Choosing the pressure that gives Hf2GeSnO8 (Cmm2) a target lattice parameter c

In this exercise we ask at which pressure the lattice parameter c of Hf2GeSnO8 (Cmm2) reaches 6.2771 Å, within 0.0020 Å. We answer it with PET-OMat-S calculations in UPET. Keep in mind that results can be obtained for 0, 2, 4, 6 and 8 GPa only, so those are the settings we can check.

At 0 GPa, the first calculation gives 6.3251 Å.

The value so far is too high. Since pressure usually shortens the lattice parameters, the next setting should be 4 GPa. It gives 6.2999 Å.

Using a linear estimate through the last two points gives about 7.6 GPa. The nearest setting is 8 GPa, and there the value is 6.2762 Å.

This is within the tolerance, so the search ends here.